For TiCoSi (P-62m), the thickness of a film with (10-10) faces is varied until the density of states near the Fermi level comes to 1.25 states/eV per atom within 0.02 states/eV per atom, with each run calculated by PBE in the unnamed code. For now, the runs are limited to the settings 5.2, 10.4, 15.6 and 20.9 Å.

A first run at 15.6 Å comes out at 0.93 states/eV per atom. As the value is below the target and the direction is not yet known, a run at 5.2 Å follows. The result is 1.24 states/eV per atom. With this result inside the tolerance, no further runs are needed.